### Finding the biaxial strain in the (100) plane that gives ZrHfO4 (P-4m2) the wanted volume per atom

The goal is a volume per atom of 11.22 Å³ for ZrHfO4 (P-4m2), within 0.04 Å³. We vary the biaxial strain in the (100) plane and calculate each setting with PBEsol in the unnamed plane-wave code. We pick the answer from -3, -1.5, 0, +1.5 and +3 %, because those are the only settings we can run.

The first run, at 0 %, gives 11.02 Å³.
So far the result is too low. We know that stretching a crystal usually gives it more volume, so the next run uses +1.5 % and gives 11.22 Å³.
That is close enough to the target of 11.22 Å³, and the search ends.